This search covers 13 crystals of space group I4/mmm. It seeks a formation energy of -1.68 eV/atom (tolerance 0.07 eV/atom) and calculates it with r2SCAN in VASP for one candidate at a time. For each candidate, the mean nearest-neighbour distance from earlier calculations is as follows.

| candidate | mean nearest-neighbour distance (Å) |
|---|---|
| Li2La2Si3O10 | 1.8340 |
| YAl8Cu4 | 2.6136 |
| Ti2NiSi6 | 2.4343 |
| Sr2ZnN2 | 2.1158 |
| Nb4WMo3 | 2.7864 |
| Ru2Mo | 2.6692 |
| TiGa5Fe2 | 2.6300 |
| GaO | 2.0099 |
| MgGe2SeS2 | 2.6876 |
| Sc2FeGe2Sn4 | 2.6582 |
| W2MoSi6 | 2.5869 |
| Hf4NbN5 | 2.2192 |
| HfH2 | 2.0353 |

Earlier results show a pattern for crystals of space group I4/mmm. Those with a larger mean nearest-neighbour distance mostly also have a higher formation energy, which guides the next pick.

For HfH2, the first candidate, the result is -0.54 eV/atom.

That is too high, so a crystal with a smaller mean nearest-neighbour distance is next: Li2La2Si3O10, at 1.8340 Å. It gives -3.01 eV/atom.

Joining the last two results by a straight line points to a mean nearest-neighbour distance of about 1.9424 Å. Among the rest, GaO, at 2.0099 Å, is closest. Its result is -1.71 eV/atom.

That matches the target of -1.68 eV/atom, so this is the crystal sought. The search ends after three runs.